Determination of the strain along [11-20] under uniaxial stress that sets the volume per atom of LaH2F (P6/mmm)

This search looks for the strain along [11-20] under uniaxial stress that gives LaH2F (P6/mmm) a volume per atom of 17.31 Å³, allowing 0.02 Å³. All runs are done in the unnamed code with r2SCAN. Only the settings -3, -2, -1 and 0 % are accessible to the calculations.

The search starts at 0 %, which gives 17.61 Å³.

So far the result is too high. It is known that stretching a crystal usually gives it more volume. The next setting is therefore -2 %, and it yields 17.36 Å³.

The previous step went the right way but fell short. At -3 %, further along, the result is 17.24 Å³.

Between -3 % and -2 % there is no further setting, and the target of 17.31 Å³ lies between their two results. Neither result is within the tolerance. The best available result is 17.36 Å³ for -2 %. A straight line through both results crosses 17.31 Å³ at about -2.4 %.